## Screening crystals of four elements for a wanted density

The question for this entry: which of 11 crystals of four elements has a density of 3.6 g/cm³, within 0.1 g/cm³? We calculate the density with PBEsol in the unnamed code, one candidate at a time. We have the mean atomic mass for all candidates in hand. Here it is.

| candidate | structure | mean atomic mass (u) |
|---|---|---|
| NaMgAlO3 | C2/c | 20.38 |
| Al3GaIn2As6 | P3m1 | 69.15 |
| ZrHf2TiO8 | Immm | 52.01 |
| CaZnSi2O6 | C2/c | 25.76 |
| Al2Ga4P3N3 | C222 | 38.98 |
| Ga4SbAs2P | P3m1 | 72.68 |
| NaTaSO2 | P4/mmm | 53.60 |
| SrTiBi2O6 | P4/mmm | 64.94 |
| Sr2TiFeO6 | P4/mmm | 37.49 |
| Ga10Sb7As2P | Pm | 86.52 |
| Ba2ScCu3O7 | Pmmm | 47.87 |

Earlier results for crystals of four elements show that those with a higher mean atomic mass mostly have a higher density. We use this to guide the choice among the candidates.

Our first calculation is for Al2Ga4P3N3: 4.3 g/cm³. Too high. The next candidate is CaZnSi2O6, with a lower mean atomic mass of 25.76 u, and it gives 3.9 g/cm³. To bring the value down we choose a lower mean atomic mass: NaMgAlO3 has 20.38 u and gives 3.0 g/cm³. This search ended without a match. Going by the results so far and the rule that guided the search, the crystal we want should have a mean atomic mass between 20.38 u and 25.76 u, but none of the candidates we have not yet tried falls in that range. The closest we came was CaZnSi2O6, at 3.9 g/cm³.